At what pressure does the lattice parameter a of InAu4Sb (F-43m) come to 7.7725 Å, within 0.0070 Å? To answer this, we carried out PBEsol calculations with GPAW. Runs could be performed only at 0, 2, 4, 6 and 8 GPa.

The first run, at 0 GPa, gives 7.8511 Å. Our value is too high. We know that pressure usually shortens the lattice parameters, so the next setting to try is 2 GPa, and it yields 7.8094 Å.

A straight line through the last two runs reaches the target at about 3.8 GPa. The nearest available setting is 4 GPa, which gives 7.7713 Å. The run at 4 GPa gives 7.7713 Å, which is close enough to 7.7725 Å. This took three runs in all.